Target mean nearest-neighbour distance within crystals of space group P-6

The question is which of 12 crystals of space group P-6 reaches a mean nearest-neighbour distance of 2.45 Å, within 0.02 Å. Candidates are calculated one after another using SevenNet-l3i5 in SevenNet.

Known mean atomic mass of each candidate:

| candidate | mean atomic mass (u) |
|---|---|
| Mn3Ni3GeP2 | 53 |
| HfCrN2 | 65 |
| Ta3Al3N8 | 53 |
| Ta9FeCoS6 | 114 |
| Ta2NbN3 | 83 |
| TiNbN2 | 42 |
| Ta3Co3SiGe2 | 99 |
| Si3Pb3N8 | 58 |
| Ba2CuTe3 | 120 |
| V3Al3N8 | 25 |
| TiSnO2 | 50 |
| Nb3Al3N8 | 34 |

In crystals of space group P-6, mean atomic mass is a useful guide, since earlier results mostly pair a higher mean atomic mass with a larger mean nearest-neighbour distance.

First candidate: Ba2CuTe3, with a mean nearest-neighbour distance of 2.80 Å. Since the value is too high, Ta2NbN3 is tried next for its lower mean atomic mass of 83 u. It gives 2.09 Å. Following a straight line through the last two results, a mean atomic mass of about 102 u should fit. Ta3Co3SiGe2, with 99 u, is the nearest remaining and gives 2.44 Å. That matches the target of 2.45 Å within the tolerance. Search done after three runs.